Using PBEsol in GPAW, we calculate the electron affinity of GaIn2Se2S (single layer) at several values of the strain along a shortest lattice vector under uniaxial stress until it reaches 4.396 eV, within 0.007 eV. Here the available settings are -1.5, -0.75, 0, +0.75 and +1.5 %, and results exist for no others.

Starting at 0 %, the result is 4.457 eV. The value is above the target, but one run alone does not show the direction, so we try -1.5 % next and obtain 4.393 eV. This is within the tolerance, so the search ends here after two runs.